This section determines which strain along [0001] under uniaxial stress brings the mean nearest-neighbour distance of InAg (P3m1) to 2.8979 Å within 0.0010 Å, using SCAN in VASP. Calculations are available only at -0.8, 0, +0.8 and +1.6 %.

The search starts at 0 %, where the result is 2.8826 Å.

It is known that stretching a crystal usually moves its atoms apart. Given a result that is too low, the search continued with +1.6 %, which gave 2.8981 Å.

With this result inside the tolerance, the search is complete.